At which biaxial strain in its plane does the mean nearest-neighbour distance of W3MoTeS7 (single layer) come to 2.455 Å, within 0.001 Å? Calculations with PET-OMat-S in UPET 0.3.1 give the answer. Calculations are available only at the following settings: -2.4, -1.2, 0, +1.2 and +2.4 %.

The first run, at -1.2 %, gives 2.433 Å. Given that the value is too low and that stretching a crystal usually moves its atoms apart, the appropriate next setting is +1.2 %. It yields 2.447 Å. Drawing a straight line through the last two results, we expect the target at about +2.6 %. The run at +2.4 %, the nearest setting we can use, gives 2.455 Å. The result lies within the tolerance, and no further runs are needed.

The table below lists every run described above, in the order in which it was made.

| strain (%) | mean nearest-neighbour distance (Å) |
|---|---|
| -1.2 | 2.433 |
| 1.2 | 2.447 |
| 2.4 | 2.455 |